### Finding the number of layers that gives WMoTe4 (Cm) its wanted band gap

At which number of layers does the band gap of WMoTe4 (Cm) reach 1.04 eV, within 0.01 eV? Calculations with r2SCAN+rVV10 in the unnamed plane-wave code answer this. r2SCAN+D3(BJ) provides the relaxed crystal structures that these calculations start from. Only the settings 1, 2, 3 and 4 layers are available for a run, and the search stays within them.

A first run at 1 layer returns 1.17 eV. The search starts at the end of the available range, but the value there is too high. As a result, every remaining candidate lies on one side, and 2 layers comes next. It yields 1.10 eV. The last step goes the right way but not far enough, so we move on to 4 layers. It gives 0.97 eV. The target lies between the results at 2 layers and 4 layers, so the next run is at 3 layers, between them. It gives 1.04 eV. The search ends here, since the result matches 1.04 eV within the tolerance.